### Biaxial strain in the (0001) plane required for a given mean nearest-neighbour distance of GeSn2C (R3m)

Target: a mean nearest-neighbour distance of 2.3279 Å for GeSn2C (R3m), within 0.0006 Å. Variable: biaxial strain in the (0001) plane. Method: MACE-MPA-0 in MACE. The available settings are restricted to 0, +0.75, +1.5 and +2.25 %.

The search starts at 0 %, which gives 2.3245 Å. +1.5 % is chosen next because the value so far is too low and stretching a crystal usually moves its atoms apart. It gives 2.3320 Å. A straight line through the two latest results gives about +0.68 %. The nearest setting that can be used is +0.75 %. It gives 2.3280 Å. This is within the tolerance of the target, and the search stops after three runs.